Using MACE-MPA-0 in MACE, I went through 13 crystals of space group I-42m one at a time to find one with a maximum zone-centre phonon frequency without LO shift of 786.90 cm⁻¹, allowing 20.00 cm⁻¹.

For each candidate, the volume per atom from earlier calculations is shown in the table.

```json
[
  {"candidate": "CaTi2PbO6", "volume per atom (Å³)": 12.068},
  {"candidate": "ZrAu4S4", "volume per atom (Å³)": 23.086},
  {"candidate": "Ca2AlAgTe4", "volume per atom (Å³)": 38.346},
  {"candidate": "RbYSn2O6", "volume per atom (Å³)": 13.515},
  {"candidate": "ZnCu2GeSe4", "volume per atom (Å³)": 22.593},
  {"candidate": "ZnAu2SnS4", "volume per atom (Å³)": 23.167},
  {"candidate": "BaZr2SnO6", "volume per atom (Å³)": 14.810},
  {"candidate": "SrZr2PbO6", "volume per atom (Å³)": 14.529},
  {"candidate": "Mg2GaCuTe4", "volume per atom (Å³)": 31.488},
  {"candidate": "Zr2InAgO6", "volume per atom (Å³)": 13.501},
  {"candidate": "KLaSn2O6", "volume per atom (Å³)": 13.644},
  {"candidate": "YScAl2O6", "volume per atom (Å³)": 9.949},
  {"candidate": "SrEuTi2O6", "volume per atom (Å³)": 12.228}
]
```

For crystals of space group I-42m, a larger volume per atom had mostly gone with a lower maximum zone-centre phonon frequency without LO shift in earlier results. I chose candidates with that in mind.

First I calculated Zr2InAgO6. Its maximum zone-centre phonon frequency without LO shift was 753.83 cm⁻¹.

The result was below the target, so the next candidate needed a smaller volume per atom. I chose SrEuTi2O6 (12.228 Å³), which gave 752.99 cm⁻¹.

The step to SrEuTi2O6 led away from the target, against expectation, so the volume per atom did not tell the whole story. The search continued. Since the value was too low, I went for CaTi2PbO6, with a smaller volume per atom of 12.068 Å³. It came out at 777.05 cm⁻¹.

The answer was CaTi2PbO6, at 777.05 cm⁻¹ against a target of 786.90 cm⁻¹, found after three runs.